The band gap should be 4.7 eV, within 0.1 eV. Candidates: 10 crystals that contain manganese, calculated in turn with PBE0 in VASP. The crystal structures had been relaxed with r2SCAN before these calculations.

Known mean atomic mass of each candidate:

| candidate | mean atomic mass (u) |
|---|---|
| NaMnBi (P4/nmm) | 95.6 |
| CaMnO2 (P4/mmm) | 31.8 |
| MnCdTe2 (Cm) | 105.6 |
| MnCdSe2 (Cm) | 81.3 |
| MnCdTe2 (R3m) | 105.6 |
| MnCdS2 (Cm) | 57.9 |
| MgMnTeSe (Pmm2) | 71.5 |
| BaSrMn2O6 (P-6m2) | 43.1 |
| MnCdSe2 (R3m) | 81.3 |
| MnSiN2 (Pna2_1) | 27.8 |

Among crystals that contain manganese, a higher mean atomic mass has mostly gone with a smaller band gap in earlier results. The search uses this to pick candidates.

The search starts at CaMnO2, which gives a band gap of 2.8 eV.

Below target. Next is MnSiN2, with a lower mean atomic mass of 27.8 u: 4.7 eV.

This crystal meets the target within the tolerance. The search stops here.